The task was to determine at which pressure ZnGaS2Cl (P2/m) has a lattice parameter a of 3.88 Å to within 0.01 Å. I answered it with PBE runs in VASP 6.6.1. Only the settings 0, 1.5, 3 and 4.5 GPa are open to me for calculations.

I began with a run at 0 GPa, which gave 4.15 Å. The value so far is too high. Since pressure usually shortens the lattice parameters, I moved to 1.5 GPa, which gave 4.04 Å. The linear estimate from the two latest runs is 3.7 GPa. Taking the nearest setting, 3 GPa, I obtained 3.95 Å. A straight line through the last two runs reaches the target at about 4.2 GPa. The nearest available setting is 4.5 GPa, which gave 3.88 Å. The result lies within the tolerance of the target, so no further runs are needed.